Using PBE+D3(BJ) in VASP 6.6.1, we determine the biaxial strain in the (0001) plane at which W3MoTe2Se6 (P3m1) attains an effective hole mass of 0.91 mₑ, to within 0.02 mₑ. We compute this quantity only at -1.5, -0.75, 0, +0.75 and +1.5 %.

The first run, at 0 %, gives 0.97 mₑ. This lies above the target, and one point cannot show how the value changes, so a second run follows at +0.75 %. It gives 0.90 mₑ. This result lies within the tolerance, and the search ends.